The minimum direct gap of ZnP2O6 (Cc) depends on the biaxial strain in the (001) plane. Using PBEsol in GPAW, we search for the setting that brings it to 4.878 eV, within 0.006 eV. Runs are available at -1, 0, +1 and +2 % and at no other settings.

Starting at +1 %, the value comes out as 4.846 eV.

This is too low. Since a single run does not show in which direction to proceed, a second run is made at +2 %. It gives 4.799 eV.

From the last two runs, a linear estimate gives about +0.3 %. The next run is made at 0 %, the setting closest to it, with the result 4.882 eV.

This agrees with the target of 4.878 eV within the tolerance, which concludes the search after three runs.